### Identifying a crystal with a given shear modulus among crystals of space group P4/mmm that contain arsenic

Which of 9 crystals of space group P4/mmm that contain arsenic has a shear modulus of 28.06 GPa (tolerance 1.00 GPa)? Candidates are evaluated sequentially with PBEsol in GPAW.

For each candidate, the formation energy is available from earlier calculations and is given in the table below.

```
candidate,formation energy (eV/atom)
CsMg4As2P,-0.6567
YAlAs2,-0.7361
ScAlAs2,-0.7435
Li6SbAs,-0.6589
RbMg4As2P,-0.6351
CaYAsS,-1.8524
KMg4As2P,-0.6222
LiAsSe2,-0.4878
Li6BiAs,-0.6091
```

Earlier results for crystals of space group P4/mmm that contain arsenic show that a higher formation energy mostly accompanies a lower shear modulus. This trend guides the choice of candidates.

Starting with Li6SbAs, the shear modulus is 30.32 GPa. This is above the target, so the next candidate has a higher formation energy: Li6BiAs, with a formation energy of -0.6091 eV/atom. It gives 27.75 GPa. This crystal is therefore identified as the one sought, and no further candidates are examined.